### Al2Cu (P-3m1): finding the biaxial strain in the (0001) plane that gives the wanted mean nearest-neighbour distance

For Al2Cu (P-3m1), at which biaxial strain in the (0001) plane does the mean nearest-neighbour distance come to 2.5745 Å within 0.0005 Å? This is settled by PET-OMat-S calculations in UPET. The set-up allows -2, -1, 0, +1 and +2 % only, so any answer has to come from one of these.

The first run, at -1 %, gives 2.5774 Å. The value is above the target. With only one point the direction is unknown, so we try +1 %, which gives 2.5730 Å. The last two runs, joined by a straight line, point to roughly +0.3 %. Running at 0 %, the nearest available, gives 2.5743 Å. That is within the tolerance of the target, so the search stops here after three runs.

The runs above are tabulated here in the sequence they were done.

| strain (%) | mean nearest-neighbour distance (Å) |
|---|---|
| -1 | 2.5774 |
| 1 | 2.5730 |
| 0 | 2.5743 |